## Screening of films with (110) faces for a specified electron affinity

To find which of 10 films with (110) faces reaches an electron affinity of 4.177 eV to within 0.100 eV, candidates were calculated in turn using RPBE as implemented in PySCF. The underlying structures are those obtained from an earlier relaxation with PBEsol.

Values of the band gap from earlier calculations are available for all candidates and are given in the table.

| candidate | crystal structure | film | band gap (eV) |
|---|---|---|---|
| CdSe(110) | zinc blende | 12.9 Å | 1.368 |
| InP(110) | – | 8 Å, P at the surface | 1.412 |
| In2SbP(110) | – | 8 Å, Sb at the surface | 0.604 |
| ZnSe(110) | – | 8 Å, Se at the surface | 2.157 |
| EuS(110) | rock salt | 4.0 Å | 1.157 |
| Cs3I2Br(110) | P4/mmm | 6.3 Å | 3.790 |
| Zn2TeSe(110) | – | 8 Å, Te at the surface | 1.942 |
| AlSb(110) | zinc blende | 13.1 Å | 0.707 |
| LiI(110) | rock salt | 6.3 Å | 3.208 |
| LiAgCl2(110) | P4/mmm | 10.7 Å | 1.591 |

In earlier results for films with (110) faces, the electron affinity mostly falls as the band gap rises, and this relation guided which candidate came next. The initial candidate, Cs3I2Br(110), has a calculated electron affinity of 1.252 eV. The value being too low, the search turns to AlSb(110), which has a smaller band gap (0.707 eV). Its calculated value is 4.179 eV. Its result meets the target of 4.177 eV within the tolerance, which identifies it as the crystal sought.